The aim is to find the pressure at which NbN (WC type) has a lattice parameter c of 2.8619 Å, within 0.0010 Å. Method: PBE in CP2K 2026.2. Runs are possible only at the following settings: 0, 4, 8 and 12 GPa.

The search starts at 0 GPa, with a result of 2.8914 Å. The value so far is too high. Since pressure usually shortens the lattice parameters, the next setting is 4 GPa. It gives 2.8810 Å. A straight line through the last two runs reaches the target at about 11.3 GPa. The nearest available setting is 12 GPa, which gives 2.8618 Å. That result is close enough to 2.8619 Å. The search stops after three runs.